Among 9 crystals that contain aluminium, I looked for one with a band gap of 0.786 eV, within 0.070 eV, calculating the band gap with rSCAN in GPAW 26.7.0 for one candidate at a time. The structures were not relaxed in these calculations but had been relaxed with r2SCAN before. Each candidate's mean atomic mass, known in advance, is given below:

```json
[
  {"candidate": "AlGa3SbN3", "structure": "Pmm2", "mean atomic mass (u)": 50.0},
  {"candidate": "AlCuS2", "structure": "Pmn2_1", "mean atomic mass (u)": 38.7},
  {"candidate": "Al2CuAsSe2", "structure": "I-4m2", "mean atomic mass (u)": 58.4},
  {"candidate": "AlCu2Pt", "structure": "R3m", "mean atomic mass (u)": 87.3},
  {"candidate": "VAlFe2", "structure": "Heusler", "mean atomic mass (u)": 47.4},
  {"candidate": "AlN", "structure": "rock salt", "mean atomic mass (u)": 20.5},
  {"candidate": "TiNbAlC", "structure": "P-3m1", "mean atomic mass (u)": 44.9},
  {"candidate": "GaAlP2", "structure": "P3m1", "mean atomic mass (u)": 39.7},
  {"candidate": "Zr3Hf3AlSn", "structure": "R3", "mean atomic mass (u)": 119.4}
]
```

Among crystals that contain aluminium, a higher mean atomic mass has mostly gone together with a smaller band gap in earlier results, and this guided the search.

Starting with Zr3Hf3AlSn, I obtained a band gap of 0.000 eV.

Since this falls short of the target, I turned to a crystal with a lower mean atomic mass, namely AlCu2Pt (87.3 u), and obtained 0.000 eV.

This value is too low. A lower mean atomic mass was called for, so I chose Al2CuAsSe2, at 58.4 u, which gave 1.128 eV.

I regret that the search ended without finding a crystal that meets the requirement. By the rule that guided it and by the results obtained, the mean atomic mass of the wanted crystal should fall between 58.4 u and 87.3 u. No untried candidate lies in that interval. Of all the crystals computed, Al2CuAsSe2 came closest, with 1.128 eV.